AlCo (CsCl type): strain along [001] under uniaxial stress required for a specified volume per atom

The task is to find the strain along [001] under uniaxial stress at which the volume per atom of AlCo (CsCl type) reaches 11.30 Å³, within 0.01 Å³. Each run is an optB86b-vdW calculation in VASP. Runs are available only at the following settings: -2, -1, 0, +1 and +2 %.

At +1 %, the first run yields 11.44 Å³.
The result is too high, and because stretching a crystal usually gives it more volume, the search moves to −1 %. This run gives 11.35 Å³.
From the last two runs, a linear estimate places the target at about −2.1 %. At −2 %, the nearest setting available, the result is 11.30 Å³.
With this result inside the tolerance, the workflow finishes after three runs.

For reference, the runs described above appear below in the order of execution.

| strain (%) | volume per atom (Å³) |
|---|---|
| 1 | 11.44 |
| −1 | 11.35 |
| −2 | 11.30 |